Zn2TeSe (R3m): setting the band gap by strain along [0001] under uniaxial stress

Calculations in GPAW with PBE0@PBE are used here. They should find the strain along [0001] under uniaxial stress at which Zn2TeSe (R3m) reaches a band gap of 2.153 eV, within 0.007 eV. Before these calculations, the crystal structures had been relaxed with another method, PBEsol. Only a limited set of settings is available. It consists of -2, -1, 0, +1 and +2 %.

First try: -1 %. This gives 2.135 eV.

Too low, then. With one run, the direction is not yet clear. We try -2 % next and get 2.155 eV. The search ends at -2 %. Its value of 2.155 eV lies within the tolerance. Total: two runs.